The question here is at which pressure the band gap of MgIn2GeO6 (P-6m2) reaches 0.624 eV, within 0.010 eV. I answered it with LAK calculations in VASP. Before these calculations, the structures had been relaxed with LDA. I should say that runs are possible at 0, 2, 4, 6 and 8 GPa and at nothing in between.

Starting at 0 GPa, the result was 0.573 eV.
Next comes 2 GPa, with a result of 0.628 eV. The reason for this choice is that the first run, at an end of the available settings, gave a value that was too low, which leaves only one side open.
That meets the target within the tolerance, so there was no need to go further. In all, the search used two runs.
An interpolation between the runs suggests that exactly 0.624 eV would be reached near 1.85 GPa.